Finding the pressure at which AuBiCl4 (Cmmm) reaches a target lattice parameter a

In this protocol the pressure is varied until the lattice parameter a of AuBiCl4 (Cmmm), calculated with PBE+D3(BJ) in Quantum ESPRESSO 7.5, matches 8.686 Å within 0.010 Å. The setup permits computations at 0, 1.5, 3 and 6 GPa, and no further settings are included in the series.

The search opens with a run at 0 GPa, which gives 8.802 Å. As the current result is too high and pressure usually shortens the lattice parameters, the search continues on the side this indicates, with 3 GPa. That run gives 8.689 Å. The target of 8.686 Å is thus met within the tolerance, which concludes the search.